Using GPAW and PBEsol, we look for the biaxial strain in the (001) plane at which the calculated volume per atom of ZrHfN2 (P4/mmm) equals 12.04 Å³, allowing a deviation of 0.02 Å³. Only 0, +0.8, +1.6 and +2.4 % are available as settings for the runs, and any answer must be chosen from among them.

Our first run is at 0 %, and it comes out at 11.58 Å³.

Since the value is too low and stretching a crystal usually gives it more volume, there is no need to test settings on the other side. The next run, at +0.8 %, produces 11.73 Å³.

A straight line through the last two runs reaches the target at about +2.45 %. The nearest available setting is +2.4 %, and it gives 12.03 Å³.

This result is within the tolerance, which completes the search.